# Search among crystals that contain indium for a given transverse speed of sound

This section looks among 12 crystals that contain indium for one whose transverse speed of sound lies within 0.10 km/s of 3.02 km/s. Each candidate was calculated in turn with PET-MAD-S 1.6 in UPET 0.3.1.

The candidates and their known mean atomic masses are as follows.

```
candidate      structure  mean atomic mass (u)
AlGa2In3N6            Cm                    50
GaInB2Sb2P2         P3m1                    64
GaInBiAs            Pmm2                   117
AlInBiAs            Pmm2                   106
Ga3In2SbAs4          R3m                    86
InCuSe2           Pmn2_1                    84
Sc2InN3           P4/mmm                    41
Y2Sc4InN7            R3m                    41
AlInBSb3              Cm                    86
AlGa2In3Sb4P2         C2                    88
La3Ga2InPt3         Amm2                   140
Al2In8Sb3AsP6         Pm                    80
```

Among crystals that contain indium, a higher mean atomic mass has mostly gone with a lower transverse speed of sound in earlier results. This guided the choice of candidates. I began with La3Ga2InPt3, which gave 1.71 km/s. This is too low, so I turned to a crystal with a lower mean atomic mass: AlInBiAs, whose mean atomic mass is 106 u. It gave 2.06 km/s. As the result was below the target, the next candidate needed a lower mean atomic mass. Al2In8Sb3AsP6, with 80 u, gave 2.35 km/s. To bring the value up, I chose GaInB2Sb2P2, whose mean atomic mass is lower at 64 u. Its result was 3.08 km/s. With this result inside the tolerance, this crystal is the one sought, found after four runs.